The biaxial strain in the (100) plane is adjusted until the minimum optical phonon frequency of Zr2CN (P4/mmm) lies within 1.00 cm⁻¹ of 220.87 cm⁻¹. Each run uses PBEsol as implemented in the unnamed code. The available runs cover the settings -1.5, 0, +1.5 and +3 %. No other setting can be run.

Starting at 0 %, the calculation returns 215.46 cm⁻¹. The first value falls below the target. A second run at +3 % is needed to find the direction, and it gives 197.36 cm⁻¹.

A straight line through the last two runs reaches the target at about −0.9 %. The nearest available setting is −1.5 %, which gives 220.41 cm⁻¹. This value is within the tolerance. The search ends after three runs.